### A screen of crystals of space group Cm by Debye temperature

To find a crystal with a Debye temperature of 180 K, within 10 K, candidates from a set of 11 crystals of space group Cm are calculated one by one. The calculations use SevenNet-0 in SevenNet 0.13.0. The following table collects the mean nearest-neighbour distance of the candidates, as found in earlier calculations.

| candidate | mean nearest-neighbour distance (Å) |
|---|---|
| AlGaInSb3 | 2.725 |
| Al3SbAsP | 2.446 |
| LuAlGaInO6 | 1.938 |
| Ga6SbAsP4 | 2.403 |
| Al4BSb3As2 | 2.388 |
| Sc2TiSiO7 | 1.791 |
| Ga2SiGeO7 | 1.724 |
| HfTi2VO8 | 1.882 |
| CoNi4Pt3Si8 | 2.341 |
| Ga3InSb2P2 | 2.490 |
| Ti3VO8 | 1.855 |

Among crystals of space group Cm, earlier results suggest that the Debye temperature mostly falls as the mean nearest-neighbour distance rises. The search uses this to choose the next candidate.

First, Ga2SiGeO7 is calculated. Its Debye temperature is 502 K. Too high, so the next choice is Al3SbAsP, whose mean nearest-neighbour distance is larger (2.446 Å). The result is 324 K. To bring the result down, the search picks a crystal with a larger mean nearest-neighbour distance: AlGaInSb3 (2.725 Å). It gives 177 K. This crystal meets the target of 180 K, which ends the search.